Among 14 sheets that contain tellurium, I looked for one with an interlayer binding energy of 0.241 J/m² within 0.010 J/m², calculating the interlayer binding energy with PBE+D3(BJ) in GPAW 26.7.0 for one candidate at a time.

From earlier calculations, I compiled the layer spacing of all candidates, as listed below.

| candidate | form | layer spacing (Å) |
|---|---|---|
| GaTe | turned 180°, Te over a hollow | 8.23 |
| MoTeSe | turned 180°, Te over Mo | 6.60 |
| HfTeSe | parallel, Te over Hf | 6.56 |
| SnSb2Te2Se2 | parallel, Te over Sn | 13.64 |
| InSbTeSe2 | parallel, Te over Se | 10.37 |
| InTe | parallel, Te over Te | 9.64 |
| Bi2Te3 | parallel, Te over Bi | 10.51 |
| MnBi2Te4 | turned 180°, Te over Te | 14.61 |
| Bi2Te2Se | parallel, Te over Bi | 10.28 |
| MoTe2 | turned 180°, Te over Te | 7.59 |
| ScSbTe2Se | turned 180°, Te over Se | 9.94 |
| TaTeS | turned 180°, S over Te | 6.88 |
| VTe2 | turned 180°, Te over a deeper Te | 6.64 |
| NbTeSe | turned 180°, Se over Te | 7.05 |

The choice of candidates was guided by earlier results for sheets that contain tellurium, in which a larger layer spacing was mostly accompanied by a lower interlayer binding energy.

I began with HfTeSe and found an interlayer binding energy of 0.389 J/m².

With the result too high, I selected ScSbTe2Se, which has a larger layer spacing of 9.94 Å. It yielded 0.434 J/m².

The calculation for ScSbTe2Se departs from the rule of thumb, moving away from the target. Other factors besides the layer spacing evidently play a role. I proceeded with the search. With the result too high, I selected MnBi2Te4, which has a larger layer spacing of 14.61 Å. It yielded 0.237 J/m².

This crystal is therefore the one I was looking for.